## Search over biaxial strain in the (001) plane for a target band gap in SrTiO3 (I4/m)

We search for the biaxial strain in the (001) plane at which the band gap of SrTiO3 (I4/m) reaches 2.895 eV within 0.010 eV, computing each run with PBEsol in Quantum ESPRESSO 7.5. Runs are possible only at -2, -1, 0, +1 and +2 %, and the search therefore stays within this set.

At +2 %, the first calculation yields 3.095 eV. The first run uses the outermost setting and returns a value that is too high, so every remaining candidate lies on one side of it. The next run uses 0 % and gives 2.953 eV. A straight line through the last two runs reaches the target at about -0.8 %. The nearest available setting is -1 %, and it gives 2.892 eV. That meets the tolerance, so no further run is needed.

The following table records each run in the sequence in which it takes place.

| strain (%) | band gap (eV) |
|---|---|
| 2 | 3.095 |
| 0 | 2.953 |
| -1 | 2.892 |